## Crystals of space group C2/m with a desired formation energy

Using SevenNet 0.13.0 with SevenNet-0, we screen 12 crystals of space group C2/m one by one for a formation energy of -0.711 eV/atom within 0.090 eV/atom.

For guidance, the mean atomic mass of each candidate is listed:

| candidate | mean atomic mass (u) |
|---|---|
| YTaO4 | 55.6 |
| Ti2FeS4 | 40.0 |
| LaZrFe4Si4 | 56.6 |
| ZrSi2GeO8 | 29.0 |
| ScInO3 | 41.6 |
| CdPb5Te6 | 159.5 |
| La4InCuO8 | 61.6 |
| InBiOF5 | 54.3 |
| Sc2Ge3Te3Se3 | 84.3 |
| TiCu | 55.7 |
| MgZnSiSe4 | 62.0 |
| ZrHfW2C4 | 85.7 |

The choice is guided by earlier results for crystals of space group C2/m: those with a higher mean atomic mass mostly have a higher formation energy. ScInO3 is tried first, with a formation energy of -2.526 eV/atom. The value is too low. ZrHfW2C4, with a higher mean atomic mass (85.7 u), gives -0.506 eV/atom. A straight line through the last two results puts the target at a mean atomic mass of about 81.2 u. Of the remaining candidates, Sc2Ge3Te3Se3 (84.3 u) comes nearest and gives -0.664 eV/atom. The search stops here: this is the crystal sought.